## Finding the strain along [100] under uniaxial stress that gives MnFeNiPt (Pmmm) a target uniaxial stress

At what strain along [100] under uniaxial stress does MnFeNiPt (Pmmm) reach a uniaxial stress of -2.450 GPa, to within 0.300 GPa? To find out, we run PET-OMat-S calculations in UPET 0.3.1 at several settings. You can choose from -3, -1.5, +1.5 and +3 %. Other settings cannot be run.

We start at -3 % and get -3.326 GPa. So far the value is too low, and more stretching needs more tensile stress. That points to -1.5 % as the next setting, and it gives -1.600 GPa. Neither -3 % nor -1.5 % gives a result within the tolerance, although the target -2.450 GPa lies between them and no setting sits in between. We report -1.5 % as the closest, with -1.600 GPa. Drawing a straight line between the two results suggests the target would be reached near -2.2 %.